Search over 13 crystals that contain scandium for a band gap of 0.97 eV, within 0.10 eV. Method: PBEsol. Program: CP2K 2026.2. One candidate per run.

Earlier calculations give the formation energy of each candidate:

| candidate | structure | formation energy (eV/atom) |
|---|---|---|
| ScNbPb2O6 | P4/mmm | -2.31 |
| Sc3AlIn2N6 | Cm | -1.13 |
| Y3ScGaInN6 | Cm | -1.24 |
| La5ScO9 | R3 | -3.40 |
| ScAlO3 | R32 | -3.30 |
| ScAlGa2N4 | P-4m2 | -1.08 |
| La2ScBiO6 | R3 | -2.84 |
| ScTaO4 | P2/c | -3.35 |
| ScGaIn2N4 | R-3m | -0.47 |
| LaSc2BiO6 | R32 | -2.93 |
| Sr2ScNbO6 | P4/mmm | -3.15 |
| YScTa2O8 | P2 | -3.36 |
| ScVPt2 | Amm2 | -0.75 |

For crystals that contain scandium, earlier results indicate that the band gap is mostly smaller where the formation energy is higher. The search uses this to decide which candidate to try.

1. Starting with ScAlO3 gives a band gap of 4.40 eV.
2. Above the target. A higher formation energy is needed, so ScVPt2 comes next, with -0.75 eV/atom. Its result is 0.00 eV.
3. The last two results, joined by a straight line, point to a formation energy of about -1.31 eV/atom. Y3ScGaInN6, at -1.24 eV/atom, is the closest left. It gives 1.00 eV.

That matches 0.97 eV. Search done after three runs.